# The pressure at which ScAlN2 (P3m1) reaches a chosen lattice parameter c

We look for the pressure that brings the lattice parameter c of ScAlN2 (P3m1) to 4.27 Å, allowing a deviation of 0.01 Å. Each run uses PBE in SIESTA. Only the settings 0, 5, 10, 15 and 20 GPa are available for the runs, so the answer has to be one of these.

The search begins with a run at 0 GPa, which gives 5.20 Å.
It is known that pressure usually shortens the lattice parameters. Since the value so far is too high, this points the search toward 10 GPa, and that setting gives 4.30 Å.
The result improved without reaching the target. Continuing in the same direction to 20 GPa yields 4.24 Å.
A linear estimate based on the last two runs gives about 15.0 GPa. Running at the nearest setting, 15 GPa, yields 4.27 Å.
Since this value lies within the tolerance, no further run is needed.

The table below lists every run described above, in the order in which it was made.

| pressure (GPa) | c (Å) |
|---|---|
| 0 | 5.20 |
| 10 | 4.30 |
| 20 | 4.24 |
| 15 | 4.27 |